Searching among films that contain palladium for a given work function

This section searches 8 films that contain palladium for a work function of 4.6 eV, with a tolerance of 0.1 eV. The work function is calculated for each candidate in turn, with r2SCAN+D3(BJ)-ATM in the unnamed code.

For each candidate, the mean nearest-neighbour distance is already known from earlier calculations:

| candidate | crystal structure | film | mean nearest-neighbour distance (Å) |
|---|---|---|---|
| PdPt(101) | P4/mmm | 6.7 Å | 2.7128 |
| Pd4Mo(10-11) | R-3m | 4.7 Å | 2.5911 |
| Pd3PtTe2Se2(10-10) | – | 7 Å, Se at the surface | 2.6715 |
| PdPt2(110) | I4/mmm | 9.8 Å | 2.7315 |
| PdGe(001) | Pnma | 12.4 Å | 2.4883 |
| ZrPd7As2(100) | I4/mmm | 4.0 Å | 2.5196 |
| CuPd3Sn4(10-10) | P-3m1 | 7.1 Å | 2.6175 |
| Pd3PtTe4(10-10) | – | 7 Å, Te at the surface | 2.7160 |

Earlier results for films that contain palladium show that those with a larger mean nearest-neighbour distance mostly have a larger work function. This guides the choice of the next candidate.

First, Pd4Mo(10-11) is calculated. Its work function is 4.8 eV. The result is above the target. The next candidate, ZrPd7As2(100), has a smaller mean nearest-neighbour distance of 2.5196 Å and gives 4.6 eV. This is the crystal the search was looking for, found after two runs.